Among 11 crystals that contain manganese, we looked for one with a density of 7.189 g/cm³, within 0.200 g/cm³. The density was calculated with PBE in Quantum ESPRESSO, candidate by candidate. The table below lists the known mean atomic mass of each candidate.

| candidate | structure | mean atomic mass (u) |
|---|---|---|
| Mn2Fe2N | Cmmm | 47 |
| Mn2CdNi | P4/mmm | 70 |
| Mn2CoPd | P-6m2 | 69 |
| Li2MnFeAs2O8 | Pmc2_1 | 29 |
| MnCO3 | R-3c | 23 |
| MnCo2Ni | I4/mmm | 58 |
| Mn2O3 | Ia-3 | 32 |
| Ca3Mn2O7 | Cmcm | 29 |
| Cs2LiMnC6N6 | Fm-3m | 30 |
| BaMnIrAs2 | I-4m2 | 107 |
| MnNi2 | I4/mmm | 57 |

The choice followed earlier results for crystals that contain manganese. In these, the density was mostly higher where the mean atomic mass was higher. Cs2LiMnC6N6 was calculated first. The density was 2.607 g/cm³. The result was below the target. We chose Mn2CdNi, whose mean atomic mass was higher at 70 u. It gave 7.711 g/cm³. We drew a straight line through the last two results. It reached the target at a mean atomic mass of about 66 u. The closest remaining candidate was Mn2CoPd (69 u). It gave 8.216 g/cm³. Mn2CoPd did not follow the rule. Its result moved away from the target. Mean atomic mass alone did not decide the outcome. We continued. Since the value lies above the target, we take MnNi2, whose mean atomic mass is lower at 57 u. Its result is 8.109 g/cm³. The result was above the target. We chose Mn2Fe2N, whose mean atomic mass was lower at 47 u. It gave 7.303 g/cm³. This was the one. It met the target of 7.189 g/cm³, and the search ended after five runs.